Search over biaxial strain in the (100) plane for a target density in Cu3AsSe4 (I-42m)

The biaxial strain in the (100) plane is sought at which Cu3AsSe4 (I-42m) has a density of 5.371 g/cm³ (tolerance 0.004 g/cm³). Runs are done with PBE in VASP 6.6.1. Calculations are restricted to the settings -0.75, 0, +0.75 and +1.5 %.

Starting at 0 %, the result is 5.427 g/cm³. Status: the value is too high. It is known that stretching a crystal usually lowers its density. Setting +1.5 % lies on the side this indicates, and its result is 5.368 g/cm³. This agrees with the target within tolerance, which ends the search.